Dependence of the mean nearest-neighbour distance of TiO2 (I4_1/amd) on strain along [100] under uniaxial stress

The question addressed is at which strain along [100] under uniaxial stress the mean nearest-neighbour distance of TiO2 (I4_1/amd) comes to 1.9346 Å, within 0.0005 Å. It is answered with r2SCAN calculations in the unnamed code. No settings other than -0.75, 0, +0.75 and +1.5 % can be used for runs.

The initial calculation is performed at 0 % and yields 1.9328 Å. The value obtained so far is too low. Since stretching a crystal usually moves its atoms apart, +0.75 % was run next, and 1.9348 Å was obtained. The result is close enough to 1.9346 Å, so the search is ended. In total, two runs were made. Interpolation between the runs places exactly 1.9346 Å at about +0.675 %.